Using PET-OMat-S in UPET 0.3.1, we search for the biaxial strain in the (0001) plane at which the density of NbCr2MoN4 (P3m1) equals 7.632 g/cm³, give or take 0.010 g/cm³. Since calculations could be done at 0, +0.5, +1 and +1.5 % only, the question must be answered among these values.

At 0 %, the starting point, the result is 7.663 g/cm³.

At present the result is too high. We know that stretching a crystal usually lowers its density, and this points towards +0.5 %. That setting gives 7.597 g/cm³.

No available setting meets the tolerance. The neighbouring settings 0 % and +0.5 % bracket 7.632 g/cm³, yet both miss it. 0 % comes closest, with 7.663 g/cm³, and linear interpolation puts the target at roughly +0.23 %.